For Ga3InSe2S2 (P3m1), the pressure is varied until the density reaches 4.86 g/cm³ within 0.03 g/cm³, with each run calculated by PBE+D3(BJ) in GPAW 26.7.0. At settings other than 0, 1.5, 3 and 4.5 GPa, no runs could be done.

A first run at 4.5 GPa results in 5.17 g/cm³. Up to this point the value was too high. It is known that pressure raises the density, so the search moved to 3 GPa and obtained 5.03 g/cm³. A straight line through the last two runs reaches the target at about 1.2 GPa. The nearest available setting is 1.5 GPa, which gives 4.87 g/cm³. This is within the tolerance, so the search ended after three runs.

The runs described so far are summarised below in the order in which they were made.

| pressure (GPa) | density (g/cm³) |
|---|---|
| 4.5 | 5.17 |
| 3 | 5.03 |
| 1.5 | 4.87 |